Problem: which of 10 crystals of four elements has an elastic constant C11 of 82.49 GPa, within 9.00 GPa? We calculate the elastic constant C11 one candidate at a time, with SevenNet-l3i5 in SevenNet. Earlier calculations give the volume per atom of each candidate. The table below lists these values.

\begin{tabular}{lr}
\hline
candidate & volume per atom (Å³) \\
\hline
Mg2Cu2SeS3 (P3m1) & 21.134 \\
Sr2CdSi2O7 (P-42\_1m) & 15.367 \\
Ca2ZnCdO4 (P4/mmm) & 13.093 \\
ZrHf2C2N (P-3m1) & 12.544 \\
Li2Nb2S3O3 (R3) & 15.241 \\
NaLiBi2O6 (R3) & 14.088 \\
YScGaN3 (P3m1) & 12.063 \\
Zn2SnTeSe2 (P-3m1) & 23.418 \\
Al4Fe2CoRh (P4/mmm) & 12.320 \\
Ba2ZrTiO6 (P4/mmm) & 14.253 \\
\hline
\end{tabular}

Among crystals of four elements, a larger volume per atom mostly goes with a lower elastic constant C11. This is known from earlier results. It helps us choose the next candidate.

Step 1: calculate YScGaN3. The result is 305.52 GPa. Too high. Next comes Sr2CdSi2O7, with a larger volume per atom of 15.367 Å³. It yields 121.41 GPa. We are above the target. We therefore move to a larger volume per atom. The candidate Mg2Cu2SeS3 has 21.134 Å³ and gives 82.95 GPa. The result agrees with the target 82.49 GPa within the tolerance. The search ends with this crystal after three runs.